Setting the pressure to reach a target density in FeCu2Sn (Amm2)

At which pressure does the density of FeCu2Sn (Amm2) come to 9.147 g/cm³, within 0.020 g/cm³? We answered this with PBE calculations in VASP. Only 0, 2, 4 and 6 GPa are available as settings for the runs.

We started at 0 GPa. This gives 8.710 g/cm³. The current result is too low. Because pressure raises the density, the search moved to 2 GPa, which gave 8.863 g/cm³. The linear estimate is 5.7 GPa. The nearest setting we can use is 6 GPa. It gives 9.144 g/cm³. The target was 9.147 g/cm³, and this result is within the tolerance. The search ended after three runs.

The table summarizes the runs described above in chronological order.

| pressure (GPa) | density (g/cm³) |
|---|---|
| 0 | 8.710 |
| 2 | 8.863 |
| 6 | 9.144 |